Which biaxial strain in the (001) plane brings the mean nearest-neighbour distance of Ti3NiSi4 (Pmc2_1) to 2.434 Å within 0.001 Å? PBE runs in VASP decide it. The settings are limited to -1, -0.5, 0, +0.5 and +1 %.

Beginning at +1 %: 2.450 Å. The result so far is too high, and stretching a crystal usually moves its atoms apart. +0.5 % is therefore next and gives 2.445 Å.

A straight line through the last two runs reaches the target near −0.60 %. The nearest available setting is −0.5 %, which gives 2.437 Å. By a linear estimate the target lies at about −0.87 %. Next run at −1 %, the nearest setting: 2.434 Å. The target of 2.434 Å is met within tolerance, so the search stops here.